Tuning the isotopically pure lattice thermal conductivity at 300 K of MgAl2C2 (P-3m1): a search over pressure

To find the pressure giving MgAl2C2 (P-3m1) an isotopically pure lattice thermal conductivity at 300 K of 25.0 W/(m K) (tolerance 0.3 W/(m K)), a series of PBEsol calculations was carried out in VASP 6.6.1. Results can only be obtained for 0, 2, 4 and 8 GPa.

At 0 GPa, the first calculation gives 18.5 W/(m K).

With the first result too low at an end of the range, only one side of the settings was left to try. Setting 2 GPa came next and yielded 20.1 W/(m K).

A linear estimate from the last two runs puts the target at roughly 8.1 GPa. The closest setting available is 8 GPa, and it gives 25.1 W/(m K).

The result is within the tolerance, and no further runs are needed.